## Finding the share of Si replaced by Ge that gives Si (diamond) a chosen mean nearest-neighbour distance

This search looks for the share of Si replaced by Ge at which the mean nearest-neighbour distance of Si (diamond) equals 2.361 Å, to within 0.003 Å. All runs are done with AM05 in VASP. Runs can only be done at 0, 12.5, 62.5, 87.5 and 100 %.

A first run at 62.5 % gives 2.418 Å. That is too high. One run does not show which way to go, so a second run is made at 0 %. It gives 2.354 Å. A linear estimate from the last two runs points to about 7 %. The closest setting on offer is 12.5 %. It gives 2.362 Å. This result is close enough to the target, so no further run is needed.